This section records a search among 9 crystals that contain osmium for one with a minimum direct gap of 2.725 eV, within 0.090 eV. Each candidate was calculated in turn with PBE in FLEUR. The crystal structures come from an earlier relaxation with PBEsol. The mean atomic mass of each candidate is already known and is listed below.

| candidate | structure | mean atomic mass (u) |
|---|---|---|
| Sr2OsH6 | Fm-3m | 41.3 |
| OsSi | P2_13 | 109.2 |
| OsSb2 | Pnnm | 144.6 |
| Ru3OsP8 | C2/m | 61.8 |
| OsAs2 | Pnnm | 113.4 |
| OsGe | P2_13 | 131.4 |
| Ca2OsH6 | Fm-3m | 30.7 |
| Ba2OsH6 | Fm-3m | 52.3 |
| Mg2OsH6 | Fm-3m | 27.2 |

For crystals that contain osmium, earlier results indicate that a higher mean atomic mass mostly goes with a smaller value of minimum direct gap, and I chose the candidates with this in mind.

For the first candidate, OsSi, the minimum direct gap is 0.574 eV. Since the result is too low, the next candidate has a lower mean atomic mass. I chose Mg2OsH6 (27.2 u), which gives 3.351 eV. The linear estimate from the last two results is a mean atomic mass of about 45.7 u. Among the remaining crystals, Sr2OsH6 with 41.3 u is nearest, and its result is 2.520 eV. A straight line through the last two results puts the target at a mean atomic mass of about 37.8 u. Of the remaining candidates, Ca2OsH6 comes closest (30.7 u), and it gives 2.737 eV. So this is the crystal that the search was meant to find, reached after four runs.